The task is to find, among 14 crystals that contain yttrium, a crystal whose effective electron mass is 1.52 mₑ within 0.05 mₑ. Each candidate is computed in turn with PBE in VASP. These values were computed on structures relaxed beforehand with PBEsol. For each candidate, the band gap from earlier calculations is listed here.

```
candidate,band gap (eV)
La3YAl4O12 (Im-3m),3.4
La4Y2O9 (R3),4.0
YNbO4 (P2_1),2.6
YSc2In2N5 (C2/m),1.4
La2YScO6 (P2_1/c),4.2
Y2Sc3InN6 (Cm),0.7
Y3AlO6 (R3),4.7
YOF (R-3m),5.1
YNbO4 (P2/c),3.4
YSc3Al2N6 (C2/m),0.5
YSc2In2N5 (R-3m),1.3
YSc2AlN4 (I-4m2),0.4
Y2GaInO6 (P-6m2),2.4
YScAl4N6 (Cm),2.6
```

Earlier results for crystals that contain yttrium show that those with a larger band gap mostly have a larger effective electron mass. This guides the choice of the next candidate. The first candidate is YSc2In2N5 (C2/m), whose effective electron mass comes out as 0.49 mₑ. To bring the value up, the next candidate has a larger band gap: La2YScO6 (4.2 eV). It returns 1.53 mₑ. Since this crystal meets the target, the search is complete after two runs.